Question: which of 8 crystals that contain nitrogen has a minimum direct gap of 2.05 eV, within 0.09 eV? We calculate the minimum direct gap one candidate at a time, using PBE0 in the unnamed code. We did not relax the structures again here. They had already been relaxed with PBE. The mean atomic mass is already known for every candidate. It is listed below.

```
candidate,structure,mean atomic mass (u)
Sc2Al3BN6,Cm,22
Sc3AlN4,P4/mmm,27
ScAl3N4,Pm-3m,23
YScAlN3,P3m1,34
Sc3InN4,P4/mmm,38
LaSc3N4,Cmmm,41
ScInN2,R-3m,47
Sc3GaN4,P4/mmm,33
```

Earlier results for crystals that contain nitrogen show a trend. Those with a higher mean atomic mass mostly have a smaller minimum direct gap. We use this to guide the choice. The first candidate is ScAl3N4. Its minimum direct gap comes out as 4.17 eV. The result is above the target. The next candidate should have a higher mean atomic mass. We take Sc3InN4, whose mean atomic mass is 38 u, and get 2.08 eV. This crystal matches the target within the tolerance. The search is done.